Searching among crystals that contain magnesium for a chosen minimum direct gap

Which of these 10 crystals that contain magnesium has a minimum direct gap of 0.70 eV, within 0.10 eV? To find out, we calculate the minimum direct gap candidate by candidate, with HSE06 in VASP. Before these calculations, the structures were relaxed with a different method, PBEsol. For every candidate the mean atomic mass is known in advance, as listed below.

| candidate | structure | mean atomic mass (u) |
|---|---|---|
| Mg4SiSnO8 | P3m1 | 26.57 |
| MgGeO3 | R32 | 28.99 |
| Mg5HgTe4Se2 | P3m1 | 82.54 |
| MgZnCdO3 | P-3m1 | 41.68 |
| MgS | P6_3mc | 28.18 |
| MgWO4 | I4_1/amd | 45.36 |
| Mg2Pd3O8 | P6_3mc | 38.14 |
| MgSiN2 | P3m1 | 20.10 |
| MgHgTeSe | P3m1 | 107.87 |
| MgAg2SnS4 | I-4 | 60.87 |

Among crystals that contain magnesium, a higher mean atomic mass has mostly gone together with a smaller minimum direct gap in earlier results. This helps us decide which candidate to try next. The first candidate is MgZnCdO3, and its minimum direct gap comes out as 2.59 eV. This is too high, so we turn to a crystal with a higher mean atomic mass: Mg5HgTe4Se2, whose mean atomic mass is 82.54 u. It gives 1.40 eV. From a linear estimate based on the last two runs, the target should lie at a mean atomic mass near 106.58 u. The closest candidate left is MgHgTeSe, with 107.87 u. Its result is 0.73 eV. The value for MgHgTeSe, 0.73 eV, lies within the tolerance, and we stop after three runs.